For CdHgTeS (P3m1), we search for the share of Hg replaced by Mg that yields a density of 4.358 g/cm³ within 0.100 g/cm³, running PET-OMat-S+D3(BJ) calculations in UPET. Runs are available at 0, 16.7, 50, 83.3 and 100 % and at no other settings.

A first run at 0 % returns 6.531 g/cm³. With the first run at the edge of the range and its value too high, every remaining candidate lies on one side. The search turns to 50 % and obtains 5.473 g/cm³. The direction is right, but the step falls short. At 83.3 %, further along, we obtain 4.688 g/cm³. Drawing a straight line through the two latest results puts the target near 97 %. At 100 %, the closest setting on offer, the result is 4.305 g/cm³. This is within the tolerance of the target value, so the search ends.